Using TPSS in VASP 6.6.1, we searched for the pressure at which the band gap of CO2 (Pnma) equalled 7.117 eV within 0.008 eV. All crystal structures had been relaxed beforehand with HSE06+D3. Only 0, 1, 2, 3 and 4 GPa were open to calculation, so the answer had to be chosen from among these values.

Starting at 0 GPa, we found 7.092 eV.

With the first run at the end of the available range and its result too low, every remaining candidate lay on one side. We took 1 GPa next and obtained 7.133 eV. The search stopped at the neighbouring settings 0 GPa and 1 GPa. Their results enclosed the target of 7.117 eV, yet neither came within the tolerance. Of the two, 1 GPa came closer, giving 7.133 eV. Interpolating in a straight line gave an estimate of about 0.6 GPa.